## Search among crystals that contain phosphorus for a wanted minimum direct gap

Among 13 crystals that contain phosphorus, one with a minimum direct gap of 1.4 eV to within 0.1 eV was sought. Candidates were calculated one at a time with B1WC in VASP. Structural relaxation had been carried out separately with r2SCAN, prior to the calculations reported here.

The mean atomic mass is already known for every candidate and is listed below.

| candidate | mean atomic mass (u) |
|---|---|
| Al2InSbP2 (Cm) | 58.75 |
| Al2InAsP2 (I-4m2) | 50.94 |
| Al2InBiP2 (Cm) | 73.29 |
| PNO (Cc) | 20.33 |
| AlGa4In3P8 (Pm) | 56.13 |
| AlIn3P3N (P3m1) | 59.80 |
| Al2BAsP2 (I-4m2) | 33.61 |
| BP (R-3m) | 20.89 |
| Sr2AuP (Heusler) | 100.80 |
| Ba2AuP (Heusler) | 125.65 |
| AlIn2AsP2 (P3m1) | 65.58 |
| In4GeP2Te (I-42m) | 90.18 |
| Al5GaP6 (P-4m2) | 32.54 |

In earlier results for crystals that contain phosphorus, a higher mean atomic mass usually came with a smaller minimum direct gap. Candidates were selected with this in mind. The search opens with PNO, whose minimum direct gap comes out at 7.1 eV. Too high. A crystal with a higher mean atomic mass is chosen, Ba2AuP (125.65 u), and gives 1.5 eV. At 1.5 eV, Ba2AuP meets the target, which completes the search after two runs.